The task is to find the biaxial strain in the (0001) plane at which AlIn3O6 (R3) has a mean nearest-neighbour distance of 2.013 Å, to within 0.002 Å, using calculations with SevenNet-l3i5 in SevenNet 0.13.0. Only -1.6, -0.8, 0, +0.8 and +1.6 % are available as settings for the runs, and any answer must be chosen from among them.

A first run at 0 % gives a value of 2.016 Å.

Our current result is too high, and we know that stretching a crystal usually moves its atoms apart. This tells us which side of the range to search, and the next run, with -0.8 %, gives 2.008 Å. Since -0.8 % and 0 % are neighbouring settings and neither of their results comes within the tolerance of the target, there is nothing left to try, even though the target of 2.013 Å lies between them. We therefore record 0 %, with 2.016 Å, as the closest setting, and note that linear interpolation puts the target at about -0.30 %.